The task: find the thickness of a film with (110) faces that gives BeS (zinc blende) a band gap of 2.223 eV, within 0.030 eV. We use PBE in Quantum ESPRESSO 7.5. Only the settings 5.2, 8.6, 12.1 and 15.5 Å are available for a run, and the search stays within them.

The first run, at 15.5 Å, gives 2.787 eV. The search starts at the end of the available range, but the value there is too high. As a result, every remaining candidate lies on one side, and 12.1 Å comes next. It yields 2.718 eV. The value moves toward the target without reaching it. A run further on, at 8.6 Å, returns 2.711 eV. We continue in the same direction to 5.2 Å, since the last step did not go far enough. The result is 2.206 eV. That is close enough to the target of 2.223 eV, and the search ends here.